The goal is to find the biaxial strain in the (010) plane that gives Ni3Cu5 (P2/m) a strain normal to the plane of 1.853 %, within 0.200 %. Calculations with SevenNet-0 in SevenNet are used for this. We were limited to runs at -1.5, -0.75, +0.75 and +1.5 %.

The search begins at -0.75 %. Here the result is 0.871 %. So far the result is too low. Since a crystal that is stretched in a plane usually gets thinner across it, the next setting should be -1.5 %. The run with -1.5 % gives 1.800 %. The result matches 1.853 % within the tolerance. So the search stops after two runs.